**Screening crystals with the fluorite structure for a prescribed Young's modulus**

The aim is to find, among 8 crystals with the fluorite structure, a crystal whose Young's modulus equals 41.82 GPa to within 3.00 GPa. Candidates are evaluated successively by r2SCAN calculations with GPAW 26.7.0.

Previously calculated values of the mean nearest-neighbour distance are available for all candidates and are reported in the table that follows.

| candidate | mean nearest-neighbour distance (Å) |
|---|---|
| IrSi2 | 2.460 |
| BaCl2 | 3.185 |
| CaCl2 | 2.901 |
| PtSn2 | 2.808 |
| PbCl2 | 3.028 |
| SrCl2 | 3.027 |
| NiSi2 | 2.337 |
| CoGe2 | 2.425 |

Among crystals with the fluorite structure, previous calculations indicate that a larger mean nearest-neighbour distance generally accompanies a lower Young's modulus, and the selection is made accordingly.

The first candidate is PbCl2, with a calculated Young's modulus of 34.84 GPa. The value lies below the target. The next candidate, SrCl2, has a smaller mean nearest-neighbour distance of 3.027 Å and gives 40.19 GPa. This crystal is therefore the one sought, and the search ends after two runs.